At which pressure does the density of K2ReCl2F4 (P4/mmm) come to 4.189 g/cm³, within a tolerance of 0.050 g/cm³? Calculations with PBE, carried out in GPAW, are used to answer this. Runs were possible at 0, 1.5, 3, 4.5 and 6 GPa only, and the discussion below is confined to these settings.

Beginning at 0 GPa, the first run returns 3.388 g/cm³. At 1.5 GPa, the calculation gives 3.745 g/cm³. This setting was selected because the preceding value was too low and because pressure raises the density.

Linear estimation from the two latest runs suggests a setting of about 3.4 GPa. The nearest available choice, 3 GPa, is calculated next and yields 3.972 g/cm³. A linear estimate based on the last two runs places the target near 4.4 GPa. The closest setting that can be used is 4.5 GPa, and there the result is 4.167 g/cm³. The deviation from the target is within the tolerance. The search is accordingly complete after four runs.